The task is to find the strain along [110] under uniaxial stress at which the transverse strain of SrCaTi2O6 (I-42m) reaches -0.162 %, within 0.010 %. CHGNet 0.3.0 calculations in the chgnet package provide the answer. The setup permits calculations at -1, -0.5, +0.5 and +1 % and at no other settings.

We start at +1 % and obtain -0.198 %. The current result is too low, and a crystal that is stretched in one direction usually shrinks across it. The search therefore tries +0.5 % next and obtains -0.132 %. No setting meets the tolerance. The target of -0.162 % lies between the results for the neighbouring settings +0.5 % and +1 %, but neither result comes close enough. The nearer one is +0.5 %, with -0.132 %, and a straight line between the two results reaches the target at about +0.73 %.